Search over pressure for a target minimum direct gap of PbTiO3 (cubic perovskite)

Which pressure gives PbTiO3 (cubic perovskite) a minimum direct gap of 2.596 eV, within 0.006 eV? Runs with HSEsol in the unnamed plane-wave code settle it. Structures were relaxed beforehand with PBE. You can run the calculation at 0, 4, 8 and 16 GPa, but at no other setting.

We start at 0 GPa and obtain 2.722 eV. Since the first run, at an extreme setting, came out too high, the search can only move in one direction. 4 GPa is next and yields 2.692 eV. The linear estimate from the last two runs is about 16.8 GPa, so the next run is at 16 GPa, the closest available setting: 2.592 eV. The result is close enough to 2.596 eV, and the search ends here.

The table lists all runs described above in the order in which they were made.

```json
[
  {"pressure (GPa)": 0, "minimum direct gap (eV)": 2.722},
  {"pressure (GPa)": 4, "minimum direct gap (eV)": 2.692},
  {"pressure (GPa)": 16, "minimum direct gap (eV)": 2.592}
]
```